The question addressed here is which share of O replaced by F gives Ta3VO10 (Pm) a gap between filled and empty levels of 1.54 eV, to within 0.08 eV. Runs are carried out with PBEsol in the unnamed code. Calculations can be run only at the following settings: 0, 2.5, 5 and 10 %.

At 5 %, the starting point, the result is 0.04 eV. Since the result falls short of the target and one run alone cannot indicate the direction, a second run at 0 % is made. This gives 1.50 eV. The result is within tolerance, which concludes the search.